Which pressure brings the mean nearest-neighbour distance of CaLaTi2O6 (Fm-3m) to 2.107 Å, within 0.001 Å? Calculations with PBE, carried out in CP2K, settle this. The available runs are limited to 0, 1.5, 3, 4.5 and 6 GPa.

The first run, at 1.5 GPa, gives 2.120 Å.

The current value is too high. Since pressure usually brings the atoms closer together, the setting should move accordingly. The next run uses 4.5 GPa. Its value is 2.109 Å.

The last step went the right way but not far enough. The next run, further on at 6 GPa, gives 2.104 Å.

The settings 4.5 GPa and 6 GPa are neighbours in the list of those available. The target of 2.107 Å lies between their results. Neither result falls within the tolerance. The closer of the two is 4.5 GPa, with 2.109 Å. A straight line between the two results reaches the target at about 5.1 GPa.